The aim is to find the strain along [111] under uniaxial stress at which the band gap of SiC (zinc blende) reaches 1.289 eV, within 0.008 eV. Calculations with vdW-DF-cx in SIESTA 5.4.2 are used to answer this. Only the settings 0, +1.5, +3 and +4.5 % were available for the runs.

At +4.5 %, the first calculation gives a value of 1.170 eV.

The opening run sat at one end of the available settings, and the value it produced was too low. The remaining candidates all lie on one side, so +3 % comes next. Its result is 1.229 eV.

According to a straight line through the previous two runs, the target lies at about +1.5 %. At +1.5 %, the setting closest to this, the calculation gives 1.285 eV.

The value is close enough to the target, and the search ends after three runs.